Which of 14 crystals of four elements has a longitudinal speed of sound of 5.387 km/s, within a tolerance of 0.100 km/s? To answer this, the longitudinal speed of sound is computed for each candidate in turn with PET-OMat-S in UPET. The volumes per atom of the candidates are known from previous calculations and are given below.

```
candidate	structure	volume per atom (Å³)
AlFe2Co4Ge	P4/nmm	11.7
CaMnSeS	R3m	21.7
Ta2NbMoP4	Pm	15.9
HgSnTeS	P4/mmm	27.7
AlIn2P2N	P3m1	21.0
Al2CuAgS4	I-4	20.1
Mn4Fe3CoPt4	Pmm2	13.3
Hf2TiNiSi4	Pm	15.7
HfTiCo4Si4	Cmmm	13.1
AlGa2Sb2P	Imm2	26.7
Na3CaYS4	P-43m	27.5
MgZn2HgTe4	Cm	32.5
Ti3Co3Si2Ge	P-6	13.2
Mg5TeSe3S	Imm2	27.5
```

Prior results for crystals of four elements suggest that the longitudinal speed of sound is mostly lower where the volume per atom is larger, and the search makes use of this relation.

Starting with AlGa2Sb2P, the calculated longitudinal speed of sound amounts to 4.604 km/s.

As the result is too low, CaMnSeS is chosen next, its volume per atom of 21.7 Å³ being smaller. It produces 5.019 km/s.

A linear estimate based on the last two calculations gives a volume per atom of approximately 17.3 Å³. The search continues with Ta2NbMoP4, whose volume per atom of 15.9 Å³ is the nearest available, and obtains 5.733 km/s.

The last two results, taken along a straight line, suggest a volume per atom near 18.7 Å³. Among those not yet calculated, Al2CuAgS4 comes closest at 20.1 Å³. Its result is 5.426 km/s.

Accordingly, this is the crystal sought, and no further candidates need to be examined.